### Selection of crystals that contain sulfur by band gap

Among 9 crystals that contain sulfur, one with a band gap of 1.19 eV, within 0.05 eV, was sought. Candidates were calculated one after another with optB88-vdW, using CP2K. The following table lists the formation energy of every candidate, as obtained in earlier calculations.

| candidate | structure | formation energy (eV/atom) |
|---|---|---|
| SrS3 | Aea2 | -1.300 |
| Zn3CdSeS3 | Cm | -0.847 |
| PdS2 | Pbca | -0.399 |
| NbWSe2S2 | P3m1 | -0.936 |
| LaNbS4 | I4_1/a | -1.606 |
| TiSn2S6 | P-3m1 | -0.801 |
| Lu2CdS4 | spinel | -1.914 |
| MgPbS2 | R3m | -1.031 |
| Sn3Se2S4 | P-3m1 | -0.404 |

The search was guided by a trend seen earlier for crystals that contain sulfur: where the formation energy was higher, the band gap was mostly smaller. Sn3Se2S4 was calculated first. Its band gap was 0.50 eV. The value lay below the target, so MgPbS2, with a lower formation energy (-1.031 eV/atom), followed. It gave 1.22 eV. As this crystal met the target of 1.19 eV, it was taken as the result of the search.